The question here is at which pressure the density of Sr2HfTiO6 (P4/mmm) reaches 6.682 g/cm³, to within 0.020 g/cm³. We answer it with PBE calculations in CP2K 2026.2. The calculations can only be run at the following settings: 0, 4, 8 and 12 GPa.

A first run at 0 GPa returns 6.267 g/cm³.

The result so far is too low. Since pressure raises the density, the next setting should lie on the side that corrects this, so we ran 4 GPa, which gave 6.413 g/cm³.

The last two runs define a straight line, and it meets the target at about 11.4 GPa. Since 12 GPa is the nearest setting we can use, we run there and find 6.679 g/cm³.

This meets the target within the tolerance, and the search stops here. All together, three runs were made.